### Screening crystals that contain calcium for a target maximum zone-centre phonon frequency without LO shift

The aim was to identify, among 11 crystals that contain calcium, a crystal whose maximum zone-centre phonon frequency without LO shift is 989.19 cm⁻¹ to within 30.00 cm⁻¹, with each candidate calculated in turn by PBE in VASP 6.6.1.

Earlier calculations provide the volume per atom for every candidate, as summarized below.

\begin{tabular}{lrr}
\hline
candidate & structure & volume per atom (Å³) \\
\hline
Ca3ZnO4 & P-6m2 & 15.7 \\
CaMgAsI & Pmm2 & 37.3 \\
Ca2TiSnO6 & Pmm2 & 13.1 \\
CsCaF3 & cubic perovskite & 19.3 \\
Ca3PI3 & Pm-3m & 34.1 \\
CaZrO3 & cubic perovskite & 14.2 \\
CaTiO3 & Amm2 & 12.0 \\
BaCaLuAsO6 & F-43m & 13.2 \\
CaCdAsI & Pmm2 & 39.8 \\
CaMg7Ge4 & P-43m & 23.1 \\
CaCO3 & R3m & 11.9 \\
\hline
\end{tabular}

The choice among the candidates is guided by earlier results for crystals that contain calcium, in which a larger volume per atom mostly came with a lower maximum zone-centre phonon frequency without LO shift.

The first candidate is Ca3ZnO4, with a calculated maximum zone-centre phonon frequency without LO shift of 575.70 cm⁻¹. Being too low, this led us to a candidate with a smaller volume per atom, namely CaTiO3 (12.0 Å³), for which the calculation gives 623.20 cm⁻¹. As the result is too low, CaCO3 was taken next because of its smaller volume per atom, 11.9 Å³, and it gives 1414.18 cm⁻¹. The search therefore concludes without finding a suitable crystal. According to the guiding rule and the values obtained so far, the volume per atom of the wanted crystal should lie between 11.9 Å³ and 12.0 Å³, but every untried candidate lies outside this window. The nearest value, 623.20 cm⁻¹, was found for CaTiO3.